Question: which of 10 films that contain zirconium reaches a density of states near the Fermi level of 1.804 states/eV per atom, within 0.020 states/eV per atom? Candidates are taken one by one and calculated with PBE in Quantum ESPRESSO.

From previous calculations, the mean nearest-neighbour distances of the candidates are:

| candidate | crystal structure | film | mean nearest-neighbour distance (Å) |
|---|---|---|---|
| Zr2CS(11-20) | P6_3/mmc | 5.1 Å | 2.3325 |
| Zr2HfN3(10-10) | P-3m1 | 11.2 Å | 2.1823 |
| ZrAlN2(10-10) | P-3m1 | 7.8 Å | 2.0682 |
| ZrTi2N3(001) | Immm | 9.3 Å | 2.1039 |
| Zr3Al(111) | Cu3Au type | 7.6 Å | 3.0226 |
| Zr2CN(10-10) | P-3m1 | 5.6 Å | 2.2247 |
| Cs2ZrAsP(100) | Immm | 5.2 Å | 2.8884 |
| ZrAl2(10-10) | P6_3/mmc | 4.6 Å | 2.7277 |
| ZrRe2(10-10) | P6_3/mmc | 13.7 Å | 2.7226 |
| ZrHfN2(11-20) | P-6m2 | 4.8 Å | 2.1157 |

For films that contain zirconium, earlier results suggest that mean nearest-neighbour distance and density of states near the Fermi level rise together: a larger mean nearest-neighbour distance usually means a higher density of states near the Fermi level. This is how the candidates are chosen. The first candidate is Cs2ZrAsP(100), with a density of states near the Fermi level of 0.923 states/eV per atom. The value falls short, so the next choice is Zr3Al(111), with a larger mean nearest-neighbour distance of 3.0226 Å. It comes out at 1.813 states/eV per atom. That matches the target 1.804 states/eV per atom within the tolerance, and the search ends after two runs.